The question was which of 10 films with (110) faces had an ionisation energy of 5.4 eV, within 0.1 eV. We calculated the ionisation energy one candidate at a time, with r2SCAN in the unnamed code. The table shows the band gap of the candidates, as found in earlier calculations.

| candidate | crystal structure | film | band gap (eV) |
|---|---|---|---|
| ZrTiO4(110) | C2/m | 11.0 Å | 3.687 |
| Be5Sn5As4P6(110) | – | 10 Å, As at the surface | 0.566 |
| LiF(110) | rock salt | 10.1 Å | 6.948 |
| CuI(110) | zinc blende | 14.8 Å | 1.933 |
| Cu2SiS3(110) | Cmc2_1 | 10.9 Å | 1.414 |
| HgTe(110) | zinc blende | 14.0 Å | 0.586 |
| CdSe(110) | zinc blende | 8.8 Å | 1.787 |
| SnSeS(110) | Imma | 5.3 Å | 1.268 |
| TiO2(110) | P4_2/mnm | 16.2 Å | 2.018 |
| Sr2SnO4(110) | Cmce | 13.0 Å | 2.920 |

The choice followed earlier results for films with (110) faces. In these, the ionisation energy was mostly higher where the band gap was larger. The search began with LiF(110), which gave 7.6 eV. That was too high. So a crystal with a smaller band gap came next: Sr2SnO4(110), with 2.920 eV. It gave 5.5 eV. That was within the tolerance, so this crystal was the one sought. No more crystals were tried.